Question: at which pressure does the lattice parameter c of NbMoN2 (P3m1) reach 5.952 Å, within 0.001 Å? Calculations with PBEsol in Quantum ESPRESSO answer it. Runs are possible only at 0, 4, 8 and 12 GPa.

The first run, at 12 GPa, gives 5.968 Å. Because the first run already sits at the end of the available range and its result is too high, the search continues on the one remaining side with 8 GPa, which yields 5.959 Å. Drawing a straight line through the last two results puts the target near 4.9 GPa. The closest available setting is 4 GPa, which gives 5.952 Å. The target, 5.952 Å, is reached within tolerance, so the search ends here after three runs.